At which pressure does the lattice parameter c of Ti2CuW3 (C2) come to 4.872 Å, within 0.004 Å? This was determined from LDA calculations performed in SIESTA 5.4.2. Runs are available at 0, 3, 6 and 12 GPa and at no other settings.

The first run was performed at 3 GPa and gave 4.938 Å. The current result was too high, and given that pressure usually shortens the lattice parameters, the appropriate next setting was 12 GPa. This run returned 4.872 Å. With this value inside the tolerance, the search was concluded.